At which pressure does the lattice parameter b of In12CuAg2Au (Pmm2) reach 5.919 Å, within 0.003 Å? This question is answered by calculations with PBEsol in SIESTA. The setup permits calculations at 0, 0.5, 1 and 2 GPa, and no other values can be chosen.

The run at 0 GPa serves as a starting point and gives 5.947 Å.

It is known that pressure usually shortens the lattice parameters. With the present value too high, the search therefore continues with 1 GPa, and the result is 5.919 Å.

Since this is within the tolerance, the search is complete.